Target: a transverse strain of -0.19 % for Y (hcp), within 0.04 %. Setting varied: strain along [11-20] under uniaxial stress. Method: r2SCAN+rVV10 in VASP 6.6.1. For this question, the choice is limited to -1.5, -0.75, +0.75 and +1.5 %, since those are the only settings at which runs are possible.

At +1.5 %, the result is -0.38 %.

At this point the result is too low. It is known that a crystal that is stretched in one direction usually shrinks across it. Following that, the next run uses -0.75 %, and the value there is 0.19 %.

A linear estimate from the last two runs puts the target near +0.75 %. We run at +0.75 %, the closest available setting, and get -0.18 %.

That result is close enough to the target, and the search ends.